The task is to find, among 10 crystals that contain dysprosium, a crystal whose volume per atom is 22.98 Å³ to within 0.70 Å³. The volume per atom is computed with PBE+U in VASP, one crystal after another.

As a guide we use the mean atomic mass, known for all candidates and listed below.

```
candidate           mean atomic mass (u)
NaDyCrO4 (Cmme)                    43.07
DyCrTeO6 (P-31c)                   48.68
GdDyPt (Pnma)                     171.61
DyVO3 (Pnma)                       52.29
Eu4DyCd24 (I-43m)                 119.59
Eu5Dy5Ge6 (Amm2)                  125.50
Eu2DyIn3Pb2 (Cmcm)                153.16
Dy2V2O7 (Fd-3m)                    48.99
Dy2MnSbO7 (Imma)                   55.79
Dy2CoPtO6 (P2_1/c)                 67.50
```

Previous results for crystals that contain dysprosium indicate that the volume per atom is mostly larger when the mean atomic mass is higher. That helps us choose among the candidates.

We start with Dy2V2O7 and obtain 11.75 Å³. With the value too low, the next choice is Eu4DyCd24, which has a higher mean atomic mass of 119.59 u and gives 25.06 Å³. The value exceeds the target, so Dy2CoPtO6, with a lower mean atomic mass of 67.50 u, comes next and gives 11.78 Å³. At this point the search has to stop. We were aiming for 22.98 Å³, and the rule we followed, together with what the calculations gave, narrows the mean atomic mass to between 67.50 u and 119.59 u. No untried candidate sits in that interval. Of all three runs, the one for Eu4DyCd24 came nearest, at 25.06 Å³.